For Ni4Si3Ge (Amm2), the question is which share of Ni replaced by Co yields a lattice parameter c of 9.4688 Å, within 0.0050 Å. The answer is sought through PBEsol calculations performed with VASP. The runs were restricted to 0, 25, 50, 75 and 100 %, and no other settings can be evaluated.

At 25 %, the initial calculation yields 9.4567 Å. Since the value is too low and the direction is not yet known, 75 % is tried next. The result is 9.5234 Å.

The target lies between the results at 25 % and 75 %, so 50 % is tried next. It gives 9.4693 Å. This meets the target within the tolerance. The search concludes after three runs. By interpolation, a value of precisely 9.4688 Å corresponds to roughly 49.0 %.